At which share of Al replaced by Ga does the lattice parameter a of AlBAsN (P-6m2) reach 3.283 Å, within 0.002 Å? Calculations with PBE+D3(BJ) in CP2K 2026.2 answer this. The settings available for runs are 0, 25, 50, 75 and 100 %, and no others.

First run: at 50 %, the value is 3.272 Å. The value is below the target. The direction is not yet known, so a second run follows at 0 %. It gives 3.249 Å. The last two runs, joined by a straight line, hit the target near 74 %. The closest available setting is 75 %, which gives 3.284 Å. The tolerance is met, so the search ends. It took three runs in total.

Here are the runs described above, listed in the order made.

| share replaced (%) | a (Å) |
|---|---|
| 50 | 3.272 |
| 0 | 3.249 |
| 75 | 3.284 |